Using PBE in VASP, we searched among 11 crystals of space group P3m1 that contain carbon for one whose density is 4.2 g/cm³, allowing a deviation of 0.3 g/cm³, and calculated the candidates one by one.

For each candidate we already had the mean atomic mass, as shown in the following table.

```
candidate  mean atomic mass (u)
ZrNbC                      65.4
VGaSnC                     62.8
Ta2Si3C5                   50.6
Nb2WCN2                    68.3
Hf5Ti3C4                   90.3
Sc2CS                      33.5
VInSnC                     74.1
Si7C                       26.1
TiSi3C4                    22.5
NbSi7C8                    24.1
Mo3GeSnC3                  64.4
```

The selection was guided by the trend seen earlier for crystals of space group P3m1 that contain carbon, in which a higher mean atomic mass mostly comes with a higher density.

For Ta2Si3C5, the first candidate, the density turned out to be 7.0 g/cm³. The result was too high. We therefore chose a candidate with a lower mean atomic mass, Si7C with 26.1 u, and obtained 2.4 g/cm³. A linear estimate from the latest two points places the target at a mean atomic mass of about 35.7 u, and Sc2CS, whose mean atomic mass of 33.5 u is closest among those left, gave 2.8 g/cm³. After three runs, the search closes without finding the crystal it was looking for. The rule behind the search, applied to the results so far, calls for a mean atomic mass between 33.5 u and 50.6 u, but no candidate that remains untried lies within those bounds. Of the crystals computed, Sc2CS came closest, with 2.8 g/cm³.